The share of Pb replaced by Sr at which the volume per atom of PbO (P4/nmm) reaches 19.80 Å³ within 0.20 Å³ is sought. It is determined by r2SCAN+rVV10 calculations with VASP. Calculations can be carried out only at 0, 25, 50, 75 and 100 %.

The calculation at 50 % yields 17.52 Å³. This is too low, and the direction is not yet known, so a second run is made at 25 %. It gives 19.14 Å³. Not far enough yet. The next run is made further on, at 0 %, and gives 19.87 Å³. This is within the tolerance, and the search ends. From interpolation between the runs, about 2.4 % would give exactly 19.80 Å³.